A target density of 7.412 g/cm³, with a tolerance of 0.020 g/cm³, is set for W3MoS8 (P-6m2). The required pressure is located by calculations with SevenNet-0+D3(BJ) in SevenNet. Calculations can be carried out at 0, 1.5, 3 and 6 GPa and at no other settings.

A value of 7.247 g/cm³ results from the initial run at 0 GPa.

The value obtained so far is too low. Since pressure raises the density, 3 GPa was run next, and 7.532 g/cm³ was obtained.

A straight line through the last two runs reaches the target at about 1.7 GPa. The nearest available setting, 1.5 GPa, gives 7.412 g/cm³.

With this, 7.412 g/cm³ is reached within the tolerance, and no further setting is tried.